# Reaching a wanted density in SrS (rock salt) by adjusting the pressure

We now ask at which pressure the density of SrS (rock salt) reaches 4.107 g/cm³, to within 0.030 g/cm³, and we answer this with calculations using CHGNet 0.3.0 in the chgnet package. We should keep in mind that runs are possible only at 0, 2, 4, 6 and 8 GPa.

Our first run is made at 6 GPa and returns 3.991 g/cm³. We know that pressure raises the density. With the current value too low, this points us toward 8 GPa, and the run there gives 4.103 g/cm³. This meets the target of 4.107 g/cm³ within the tolerance, which brings the search to an end.